## The bulk modulus of crystals that contain yttrium and the search for a set value

We have 10 crystals that contain yttrium. We want one whose bulk modulus is 83.09 GPa, give or take 3.00 GPa. The bulk modulus comes from PET-OMat-S calculations in UPET 0.3.1, one crystal after another. From earlier calculations, the formation energy of each candidate is known:

| candidate | structure | formation energy (eV/atom) |
|---|---|---|
| Y2ScAlIn4N8 | P3m1 | -0.6924 |
| Y2MnFePb2 | P-4m2 | -0.1496 |
| Y2AgGe2 | P4/mbm | -0.7315 |
| Y3Sc3InN7 | R3m | -1.5340 |
| Y2Au2GeSn | P3m1 | -0.8317 |
| YAl2 | cubic Laves | -0.5493 |
| Ca2Y2As2C | P-6m2 | -0.6527 |
| YNbCS | R3m | -0.9860 |
| Y3ZnTlAs3P | R3m | -0.7798 |
| YGaPt | P-62m | -1.0948 |

Among crystals that contain yttrium, earlier results link formation energy and bulk modulus: those with a higher formation energy mostly have a lower bulk modulus. This helps us pick. The search begins with Ca2Y2As2C, which gives 56.67 GPa. Too low. We move to a lower formation energy and pick Y2Au2GeSn, whose formation energy is -0.8317 eV/atom. This gives 82.78 GPa. So the search ends with this crystal, close enough to 83.09 GPa.